The aim is to find the biaxial strain in the (010) plane at which BaSrTi2O6 (Imm2) has a density of 5.218 g/cm³, within 0.020 g/cm³. The runs were made with PBE in VASP. The choice is limited to 0, +1.2, +2.4 and +3.6 %, since these are the only settings at which runs can be made.

The first run, at 0 %, gives 5.351 g/cm³. It is known that stretching a crystal usually lowers its density. As the value obtained so far is too high, the search moves to +1.2 %, and the result there is 5.266 g/cm³.

A straight line through the last two runs reaches the target at about +1.9 %. The nearest available setting is +2.4 %, which gives 5.184 g/cm³. Since the results for +1.2 % and +2.4 % bracket 5.218 g/cm³ but neither is within the tolerance, no available setting meets the target. The closest result, 5.184 g/cm³, comes from +2.4 %. A linear estimate between the two puts the target at approximately +1.9 %.